Our target is an ionisation energy of 5.28 eV, within 0.10 eV, among 13 films with (110) faces. The ionisation energy is calculated one crystal at a time with r2SCAN in VASP 6.6.1. The crystal structures had been relaxed beforehand, using LDA.

From earlier calculations we already know the band gap of each candidate:

\begin{tabular}{lrrr}
\hline
candidate & crystal structure & film & band gap (eV) \\
\hline
ZnTe(110) & zinc blende & 10.6 Å & 2.04 \\
Ga2S3(110) & Imm2 & 13.7 Å & 2.81 \\
In5Sb3As2(110) & – & 11 Å, As at the surface & 0.77 \\
CdTe(110) & zinc blende & 11.4 Å & 1.85 \\
CaO(110) & rock salt & 13.3 Å & 2.69 \\
CsKO(110) & half-Heusler & 11.7 Å & 1.41 \\
SiC(110) & zinc blende & 9.2 Å, H-capped & 2.40 \\
TiO2(110) & P4\_2/mnm & 9.7 Å & 1.79 \\
Si2N2O(110) & – & 14 Å, N at the surface & 4.33 \\
CsCl(110) & CsCl type & 8.4 Å & 5.24 \\
CsRb2Cl3(110) & – & 8 Å, Rb at the surface & 5.12 \\
LiSi2N3(110) & Cmc2\_1 & 13.7 Å & 4.21 \\
Sc2InN3(110) & I4/mmm & 6.7 Å & 1.75 \\
\hline
\end{tabular}

The choice is guided by earlier results for films with (110) faces, in which those with a larger band gap mostly have a higher ionisation energy. Starting with Ga2S3(110), we get 6.71 eV. Since the result is above the target, we pick CsKO(110), with a smaller band gap of 1.41 eV. Result: 2.18 eV. A linear estimate from the last two results points to a band gap of roughly 2.37 eV. The closest remaining candidate is SiC(110), at 2.40 eV, which gives 5.31 eV. So this is the crystal we wanted, and the search ends here.